# Biaxial strain in the (001) plane as a control on the minimum optical phonon frequency of ZrHfO4 (Pmmn)

This section traces a search for the biaxial strain in the (001) plane at which the minimum optical phonon frequency of ZrHfO4 (Pmmn) equals 53 cm⁻¹, within 1 cm⁻¹, based on PBEsol calculations performed in VASP. It should be kept in mind that the calculations were restricted to -2, -1, 0 and +1 %.

The search opens with a run at +1 %, which gives 25 cm⁻¹.

A value that is too low at the very end of the range leaves only one direction open. The search accordingly moves to -1 %, where the result is 49 cm⁻¹.

The direction was correct, though the step was not large enough. At -2 %, further on, the value is 53 cm⁻¹.

With the result now inside the tolerance, the search ends. It required three runs in all.